For MoS2 (P6_3/mmc), the biaxial strain in the (0001) plane is sought at which the mean nearest-neighbour distance equals 2.396 Å, with a tolerance of 0.001 Å. The values are obtained from calculations with LDA in VASP 6.6.1. For this purpose, computations are limited to the values -1, 0, +1 and +2 %.

The search begins at 0 %, where the result is 2.383 Å. It is known that stretching a crystal usually moves its atoms apart. As the value at this stage is too low, the search proceeds to +2 %, which gives 2.396 Å. With this result the target of 2.396 Å is met within the tolerance, and the search is complete.